This section finds the biaxial strain in the (001) plane at which CsK3Cl4 (Pm-3m) has a density of 2.31 g/cm³, within 0.01 g/cm³. The runs use CHGNet 0.3.0 in the chgnet package. Runs are available only at -1.6, -0.8, 0, +0.8 and +1.6 %.

The first run, at +1.6 %, gives 2.24 g/cm³. The result so far is too low. Since stretching a crystal usually lowers its density, the next setting is +0.8 %. It gives 2.27 g/cm³. By a linear estimate from the last two runs, the target lies at about −0.27 %. The next run is at 0 %, the closest setting. It gives 2.30 g/cm³. That is within the tolerance, so no further run is needed.